Which of 10 crystals of space group C2/m had a minimum direct gap of 1.577 eV, within 0.100 eV? To find out, we calculated the minimum direct gap of one candidate at a time, using PBE in CP2K.

We began by looking up the formation energy of each candidate, which earlier calculations had already provided. These values are collected here.

```
candidate	formation energy (eV/atom)
RbAuBr3	-0.9882
Pb5SeS4	-0.5575
Hf4TiO10	-3.3690
Sc3In2N5	-1.0380
Li5TaSe5	-1.0083
AlInSi2O7	-2.4534
YSc2Al2N5	-1.4650
TaPb2SbS6	-0.5033
Sr2ZrHfO6	-3.3713
Sr4ScNbS8	-1.6906
```

Our choice was guided by earlier results for crystals of space group C2/m. In those, a higher formation energy had mostly come with a smaller minimum direct gap.

The first candidate was Hf4TiO10, and its minimum direct gap came out as 1.936 eV. Too high. We moved to a crystal with a higher formation energy and chose AlInSi2O7, at −2.4534 eV/atom. Its result was 2.935 eV. The result for AlInSi2O7 moved away from the target, against the rule of thumb. So the formation energy was not all that mattered. We continued the search. We were above the target. Following the rule of thumb, we tried Sc3In2N5, whose formation energy of −1.0380 eV/atom is higher. The result was 1.506 eV. This crystal met the target of 1.577 eV within the tolerance, so we stopped.